We search 10 films with (100) faces for a band gap of 3.6 eV, within 0.1 eV. One candidate is calculated at a time, with PBEsol in Quantum ESPRESSO 7.5.

For each candidate, the mean nearest-neighbour distance is known from earlier calculations. The table shows these values.

```
candidate     crystal structure    film  mean nearest-neighbour distance (Å)
Cd2TeSe(100)             P4/nmm   8.3 Å                                2.629
HfTiO4(100)                  C2   7.3 Å                                1.874
Hf3SiO8(100)               Cmmm   9.9 Å                                1.904
Zr4ZnPt(100)               C2/m  16.3 Å                                2.832
YMnO3(100)                 Pnma  11.2 Å                                1.973
PdPtSi2(100)             Pmn2_1   3.6 Å                                2.407
Zn3SeS2(100)               Imm2   9.6 Å                                2.301
GeO2(100)              P4_12_12   5.0 Å                                1.762
Al2Ru(100)               I4/mmm   9.4 Å                                2.549
PtSi(100)                  Pnma   8.4 Å                                2.384
```

For films with (100) faces, earlier results link the two properties. Those with a larger mean nearest-neighbour distance mostly have a smaller band gap. The next candidate is chosen on this basis.

Candidate 1 is YMnO3(100), with a result of 0.0 eV.

This falls short. The next candidate, GeO2(100), has a smaller mean nearest-neighbour distance of 1.762 Å. Its result is 3.6 eV.

This crystal is the match. The search took two runs.